## Search among point defects in crystals that contain gallium by change in volume per atom

This section searches 11 point defects in crystals that contain gallium for one with a change in volume per atom of 2.20 %, within 0.10 %, calculating one candidate at a time with GFN1-xTB in tblite.

From earlier calculations, the distance to the site's neighbours of every candidate is already known, as listed below.

| candidate | crystal structure | defect | mean distance to neighbours (Å) |
|---|---|---|---|
| AlGa2As2P | Imm2 | 10% Pb, −1% biaxial strain in the (010) plane | 2.750 |
| MgGa2O4 | spinel | Li-doped, cell of 28 atoms | 2.011 |
| Al3Ga2SbAs4 | R3m | Zn-doped, cell of 40 atoms | 2.552 |
| AlGa2InP4 | P-42m | Ge-doped, cell of 32 atoms | 2.413 |
| Al4GaAs5 | R3m | S-doped, cell of 30 atoms | 2.369 |
| Ga4As3P | P3m1 | Al-doped, cell of 32 atoms | 2.416 |
| AlGa2As3 | P3m1 | Pb-doped, cell of 24 atoms | 2.790 |
| GaAlP2 | R3m | 14.3% Si | 2.298 |
| Al3Ga3AsP5 | P1 | Be-doped, cell of 36 atoms | 2.288 |
| AlGaIn2P4 | P3m1 | Si-doped, cell of 32 atoms | 2.321 |
| Ga3InP4 | R3m | Se-doped, cell of 32 atoms | 2.570 |

Since earlier results for point defects in crystals that contain gallium show a larger change in volume per atom mostly where the distance to the site's neighbours is larger, the candidates are chosen with this in mind.

For Al-doped Ga4As3P, the first candidate, the result is -0.56 %. This is too low, so a crystal with a larger distance to the site's neighbours comes next: Pb-doped AlGa2As3, whose distance to the site's neighbours is 2.790 Å. It gives 3.47 %. A straight line through the last two results puts the target at a distance to the site's neighbours of about 2.672 Å. Of the candidates left, AlGa2As2P with 10% Pb comes nearest (2.750 Å), and it gives 2.15 %. The target of 2.20 % is met within the tolerance by this crystal, and no further candidates are needed.